Of 12 sheets that contain iodine, one was sought with an energy above the bulk of 0.210 J/m², within 0.008 J/m². The energy above the bulk was calculated candidate by candidate, using PET-OMat-S+D3(BJ) in UPET. Known from previous calculations, the mean nearest-neighbour distance of the candidates was as follows.

```
candidate           form  mean nearest-neighbour distance (Å)
As4P3I3         4 layers                                 2.56
ZrIN            2 layers                                 2.46
Sb2IBrO2        2 layers                                 2.58
CuAgI2          2 layers                                 2.71
Bi2I5Br         4 layers                                 3.02
CdI2        single layer                                 3.01
Hg3AsSe3SI  single layer                                 2.52
BiSbS2I2    single layer                                 2.75
MgPb3I8         2 layers                                 3.11
CrI2            4 layers                                 2.73
HfIN            3 layers                                 2.44
NdIO        single layer                                 2.71
```

Among sheets that contain iodine, a larger mean nearest-neighbour distance had mostly gone with a lower energy above the bulk in earlier results. The search was steered by this.

The first crystal calculated was As4P3I3, with a result of 0.397 J/m². Too high, so a crystal with a larger mean nearest-neighbour distance was taken next: Bi2I5Br (mean nearest-neighbour distance 3.02 Å). It gave 0.191 J/m². A linear estimate gave a mean nearest-neighbour distance of about 2.98 Å for the target. Among the remaining crystals, CdI2 (3.01 Å) came nearest. It gave 0.210 J/m². Its result lay within the tolerance, so this was the crystal looked for. The search ended after three runs.